The aim is to find which of 8 crystals of space group P4_12_12 has a minimum direct gap of 6.870 eV, within 0.050 eV. The minimum direct gap is calculated for one candidate at a time with PBE in GPAW. All structures had previously been relaxed with PBEsol. Known values of mean atomic mass for all candidates are listed here.

```
candidate,mean atomic mass (u)
PbF2,82
GeO2,35
SnF2,52
TeO2,53
LiAlO2,16
LiGaO2,27
CO2,15
LiScO2,21
```

The candidates are crystals of space group P4_12_12. For such crystals of space group P4_12_12, earlier results link a higher mean atomic mass with a smaller minimum direct gap in most cases. The choice relies on this link.

For the first candidate, LiGaO2, the minimum direct gap comes out as 3.449 eV. Since the value is below the target, a crystal with a lower mean atomic mass is chosen next. This is CO2 (15 u), which gives 6.885 eV. This crystal is the one that was looked for, and the search ends here.